## Locating the pressure that yields a desired lattice parameter a for Sr2TaAlO6 (P4/mmm)

This section locates the pressure at which the calculated lattice parameter a of Sr2TaAlO6 (P4/mmm) equals 3.952 Å, within 0.002 Å. All runs use MACE-MPA-0 in MACE 0.3.16. Runs can be carried out only at 0, 2, 4, 6 and 8 GPa, with no intermediate settings.

We start at 0 GPa and obtain 3.965 Å. 2 GPa is chosen next because the value is too high and pressure usually shortens the lattice parameters. This run gives 3.951 Å.

The search is complete after two runs, since this value matches the target within the tolerance. Exactly 3.952 Å would follow at approximately 1.86 GPa, by interpolation between runs.